Finding the biaxial strain in the (001) plane that gives Ga2InSbN2 (Imm2) a target density

This search looks for the biaxial strain in the (001) plane that brings the density of Ga2InSbN2 (Imm2) to 6.547 g/cm³, to within 0.020 g/cm³, using PBEsol calculations in SIESTA. The set of permitted settings is limited to -2, -1, 0, +1 and +2 %.

The first run, at 0 %, gives 6.482 g/cm³. The current value is too low. Since stretching a crystal usually lowers its density, the next run uses -1 %, which gives 6.560 g/cm³. This value is close enough to the target, and the search stops here. Interpolation between the runs places the exact value of 6.547 g/cm³ at about -0.83 %.